Among 11 crystals of space group P6_222, one with a band gap of 0.95 eV, within 0.20 eV, was sought. Each candidate was calculated in turn with PBEsol in Quantum ESPRESSO. Before the search, the mean nearest-neighbour distance of each candidate was already known from earlier calculations:

```
candidate  mean nearest-neighbour distance (Å)
SiSe2                                     2.30
BeF2                                      1.55
TaGe2                                     2.65
CrPb2                                     3.16
SiS2                                      2.14
CaTeO4                                    1.92
CaSO4                                     1.63
CrC2                                      1.98
CaSeO4                                    1.77
MoC2                                      2.12
VAs2                                      2.71
```

Candidates were chosen using a trend seen in earlier results for crystals of space group P6_222, where a larger mean nearest-neighbour distance mostly came with a smaller band gap. The first candidate was CrPb2, with a band gap of 0.00 eV. To raise the value, a smaller mean nearest-neighbour distance was needed. VAs2, with a mean nearest-neighbour distance of 2.71 Å, came next and gave 0.00 eV. Being too low, this pointed to a crystal with a smaller mean nearest-neighbour distance. The choice was TaGe2, with 2.65 Å, and it gave 0.00 eV. The result was below the target, and the next candidate was chosen with a smaller mean nearest-neighbour distance. This was SiS2 (2.14 Å), which gave 1.98 eV. From the last two results, a straight line pointed to a mean nearest-neighbour distance of about 2.41 Å. The remaining crystal closest to this was SiSe2, with 2.30 Å. Its result was 0.92 eV. This crystal met the target of 0.95 eV and was therefore the one sought.